At which pressure does the density of CoAuAs (P-62m) come to 12.46 g/cm³, within 0.03 g/cm³? We answer this with PBEsol calculations in GPAW. Runs are available at 0, 2.5, 5 and 7.5 GPa and at no other setting.

We start at 0 GPa and obtain 12.25 g/cm³. The value so far is too low. Since pressure raises the density, the search moves to 2.5 GPa, which gives 12.47 g/cm³. This falls inside the tolerance, and no further run is needed. Interpolating between the runs, we expect exactly 12.46 g/cm³ at about 2.39 GPa.